# Finding the biaxial strain in the (001) plane that gives Cr2FeSe2S2 (C2/m) a target mean nearest-neighbour distance

At which biaxial strain in the (001) plane does the mean nearest-neighbour distance of Cr2FeSe2S2 (C2/m) come to 2.4516 Å, within 0.0010 Å? To answer this, PBE calculations are run in GPAW 26.7.0 at several settings. Only the settings -1.6, -0.8, 0, +0.8 and +1.6 % can be computed.

Starting at -1.6 %, the calculation returns 2.4224 Å.

The next setting follows from the fact that stretching a crystal usually moves its atoms apart. Since the value so far is too low, the run is made at -0.8 %, and the result is 2.4296 Å.

From the last two runs, a linear estimate puts the target at about +1.64 %. The run is made at +1.6 %, the nearest available setting, and gives 2.4522 Å.

This result is within the tolerance, so the search ends here.